Among 13 films with (11-20) faces, I look for one with an electron affinity of 3.490 eV, allowing 0.090 eV either way. Each candidate is calculated separately with r2SCAN in GPAW 26.7.0.

The table shows the mean nearest-neighbour distance of the candidates, taken from earlier calculations.

```
candidate          crystal structure    film  mean nearest-neighbour distance (Å)
GeSnSeS(11-20)                   R3m   6.0 Å                                2.458
GeC5(11-20)                     P3m1   5.5 Å                                1.487
ZnCd2TeSe2(11-20)               P3m1   4.4 Å                                2.511
GeTe(11-20)                      R3m   6.3 Å                                2.647
MgPbTeSe(11-20)                  R3m   4.3 Å                                2.682
GaAlAs2(11-20)                  P3m1   4.0 Å                                2.393
SiGe2C(11-20)                   P3m1   3.5 Å                                1.975
CsGeCl3(11-20)                   R3m  11.6 Å                                2.598
HfSiC2(11-20)                   P3m1  10.1 Å                                1.912
Cd2PCl(11-20)                   P3m1   4.3 Å                                2.464
InP(11-20)                  wurtzite   6.2 Å                                2.525
Cs2O(11-20)                     R-3m   8.3 Å                                2.668
Ge5C(11-20)                     P3m1   7.5 Å                                2.205
```

For films with (11-20) faces, earlier results suggest that the electron affinity is mostly smaller where the mean nearest-neighbour distance is larger. I let this guide the search. I start with GeSnSeS(11-20), whose electron affinity comes out as 4.170 eV. Too high, so the next candidate should have a larger mean nearest-neighbour distance. I pick MgPbTeSe(11-20), with 2.682 Å, which gives 3.115 eV. A straight line through the last two results puts the target at a mean nearest-neighbour distance of about 2.602 Å. Of the crystals left, CsGeCl3(11-20) comes nearest, with 2.598 Å, and it gives 2.832 eV. For CsGeCl3(11-20) the result went against the rule of thumb and away from the target. This tells me that more than the mean nearest-neighbour distance matters, and I go on with the search. Since the value is too low, I choose a crystal with a smaller mean nearest-neighbour distance, namely Cd2PCl(11-20) at 2.464 Å. Its result is 3.601 eV. The linear estimate from the last two results is a mean nearest-neighbour distance of about 2.483 Å. Among the remaining crystals, ZnCd2TeSe2(11-20) with 2.511 Å is nearest, and its result is 3.471 eV. With this crystal I have found the one with 3.490 eV, after five runs in all.